Tuning the distance to the site's neighbours of CuTe (sheet) by varying the share of Te replaced by Cl

Goal: the share of Te replaced by Cl at which CuTe (sheet) has a distance to the site's neighbours of 2.6497 Å, within 0.0100 Å. Calculations with PET-MAD-S 1.6 in UPET 0.3.1. Runs are possible only at 0, 6.25, 12.5 and 25 %.

Run 1, at 25 %, gives 2.4222 Å.

Since the first run already sat at an end of the range and came out too low, the search can only move the other way. 12.5 % gives 2.4620 Å.

Still short of the target. Continuing to 6.25 % gives 2.4628 Å.

The step went the right way but not far enough. 0 % gives 2.6469 Å.

The target of 2.6497 Å is met within tolerance, so the search stops here.

The runs described above are listed below in the order they were made.

| share replaced (%) | mean distance to neighbours (Å) |
|---|---|
| 25 | 2.4222 |
| 12.5 | 2.4620 |
| 6.25 | 2.4628 |
| 0 | 2.6469 |